# Selecting from crystals of space group Imm2 that contain selenium by their volumes per atom

Which of 8 crystals of space group Imm2 that contain selenium has a volume per atom of 21.04 Å³, within 0.50 Å³? To find out, the volume per atom is calculated with PBE in VASP for one candidate at a time.

For every candidate the mean atomic mass is known in advance. The values are given below.

| candidate | mean atomic mass (u) |
|---|---|
| Cd3SeS2 | 80 |
| Be2Se3 | 51 |
| PbSe | 143 |
| Be3Se2S | 36 |
| Pb3TeSe2 | 151 |
| Be3Te2Se | 60 |
| Zn2BeSe3 | 63 |
| Be3TeSe2 | 52 |

Among crystals of space group Imm2 that contain selenium, a higher mean atomic mass has mostly gone together with a larger volume per atom in earlier results, and the search makes use of this.

1. A first calculation, for Pb3TeSe2, yields a volume per atom of 32.41 Å³.
2. Above the target as it is, this result calls for a crystal with a lower mean atomic mass. The choice falls on Cd3SeS2, with 80 u, which gives 27.28 Å³.
3. Being too high, the value points to a lower mean atomic mass. Accordingly, Be2Se3 (51 u) is calculated next, giving 19.35 Å³.
4. Drawing a straight line through the last two points, one expects the target at a mean atomic mass of roughly 57 u. The nearest remaining crystal is Be3Te2Se, with 60 u, which yields 20.85 Å³.

Here the target of 21.04 Å³ is met, and the crystal in question has been found after four runs.